Here there are 12 crystals of space group C222, and the goal is the one whose minimum direct gap comes to 0.9 eV, within 0.2 eV. Each candidate is calculated separately with r2SCAN, using GPAW. From earlier calculations we already know the formation energy of each candidate, which is listed here:

| candidate | formation energy (eV/atom) |
|---|---|
| Hf2GeO6 | −2.8215 |
| ZnCd3HgTe4Se | −0.5246 |
| ZrHfGe2Se8 | −0.6427 |
| ZnBeCd3Te4Se | −0.5565 |
| ZnBe2F6 | −3.0854 |
| GePb2O6 | −0.8790 |
| Mg3Te2Se | −1.0708 |
| MgZnCd3Te4Se | −0.6900 |
| Ti2GeO6 | −2.6716 |
| Al6AsP5 | −0.7327 |
| Si2SnO6 | −2.4089 |
| ZnBe2Cl6 | −1.4320 |

Earlier results for crystals of space group C222 show that a higher formation energy mostly goes with a smaller minimum direct gap, and we use that to pick the next candidate.

The first calculation is for ZnBe2F6, and the result is 6.7 eV. The value lies above the target. A crystal with a higher formation energy should help, so ZnBeCd3Te4Se (−0.5565 eV/atom) is next, giving 1.4 eV. We're above the target, so we pick ZnCd3HgTe4Se, whose formation energy of −0.5246 eV/atom is higher. That gives 0.8 eV. This is the one we wanted, and the search ends after three runs.